### Mean nearest-neighbour distance of CdS (zinc blende) as a function of thickness of a film with (110) faces

At which thickness of a film with (110) faces does the mean nearest-neighbour distance of CdS (zinc blende) reach 2.5317 Å, within 0.0010 Å? Calculations with PBE in GPAW 26.7.0 answer this. The settings available for runs are 6.3, 10.5, 14.6 and 18.8 Å, and no others.

The first run, at 10.5 Å, gives 2.5146 Å. Too low so far. To find the direction, we try 18.8 Å. The result is 2.5311 Å. This falls within the tolerance of the target value, 2.5317 Å. The search ends after two runs.